Among 9 crystals that contain germanium, I searched for one with a mean nearest-neighbour distance of 1.89 Å, within 0.03 Å. The calculations used MACE-MPA-0 in MACE, one candidate per run.

For all candidates, the mean atomic mass is known beforehand:

```
candidate,mean atomic mass (u)
CsGeI3 (cubic perovskite),117.2
Y2MgGeO6 (P4/mmm),37.1
In2Ge2O7 (C2/m),44.3
Ni2PdRuGe4 (Pm),76.9
Si3GeSn2 (I-4m2),65.7
ZrFe6Si3Ge3 (P3m1),56.0
Zr2SiGe3 (Cm),71.4
ZrHfSiGeS8 (I-4),52.2
WGeO5 (Amm2),48.1
```

Among crystals that contain germanium, a higher mean atomic mass mostly goes with a larger mean nearest-neighbour distance. That is what earlier results show. It guided my choice here.

The first candidate is CsGeI3. Its mean nearest-neighbour distance comes out as 3.26 Å.

The result is above the target. I moved to a crystal with a lower mean atomic mass, In2Ge2O7 with 44.3 u. It comes out at 1.84 Å.

The linear estimate from the last two results points to a mean atomic mass near 46.9 u. The closest remaining candidate is WGeO5, with 48.1 u. Its result is 1.89 Å.

That matches the target of 1.89 Å. The search ends with this crystal, after three runs.